We sought the strain along [001] under uniaxial stress at which the uniaxial stress of ZnF2 (rutile) reaches 1.647 GPa, within 0.300 GPa. The uniaxial stress was calculated with PBE in VASP 6.6.1. Only -3, -1.5, +1.5 and +3 % are available as settings for the runs.

At -3 %, the result is -3.577 GPa. It is known that more stretching needs more tensile stress. The result so far was too low, so the next setting was +1.5 %. This gave 1.621 GPa. The search stops here, since the result matches 1.647 GPa within the tolerance.